The goal is to find the biaxial strain in the (0001) plane that brings the Fermi velocity of WN (wurtzite) to 3.61 ×10⁵ m/s, with a tolerance of 0.03 ×10⁵ m/s. Each run is an optB88-vdW calculation in VASP 6.6.1. The crystal structures had been relaxed with PBEsol before these calculations. The available runs cover 0, +1.5, +3 and +4.5 %, and no other settings.

Starting at 0 %, we obtain 4.00 ×10⁵ m/s. Our first run sat at the end of the range of settings, and its value came out too high. Only settings on one side remain, so we try +1.5 % next, which gives 3.83 ×10⁵ m/s. From a straight line through the last two points, the target should lie near +3.4 %. The closest setting we can use is +3 %, and there the result is 3.63 ×10⁵ m/s. That meets the target of 3.61 ×10⁵ m/s within the tolerance, and the search ends.